The target is a transverse strain of -0.58 % for CdSnS3 (R3m), to within 0.10 %. The setting varied is strain along [1-100] under uniaxial stress, and each run uses PBE+D3(BJ) in VASP 6.6.1. Of all possible settings, only -3, -1.5, +1.5 and +3 % are covered by calculations.

At -1.5 %, the starting point, the result is 0.64 %.

Given that a crystal that is stretched in one direction usually shrinks across it, and that the present result is too high, the search continues with +1.5 %. The value there is -0.55 %. Here the result is close enough to -0.58 % to fall within the tolerance, which ends the search.